Target: a band gap of 2.876 eV for PbCl2 (single layer), within 0.005 eV, reached by adjusting the biaxial strain in its plane. Each run is a WC calculation in Quantum ESPRESSO. The available settings are limited to 0, +1.5, +3 and +4.5 %.

At 0 %, the first result is 2.958 eV. The result from the first run, made at one end of the settings, is too high. The search is thus confined to one side, and +1.5 % follows. The value obtained is 2.909 eV. A linear estimate from the last two runs puts the target near +2.5 %. The closest setting available is +3 %, which gives 2.877 eV. This is within the tolerance of the target, and the search ends.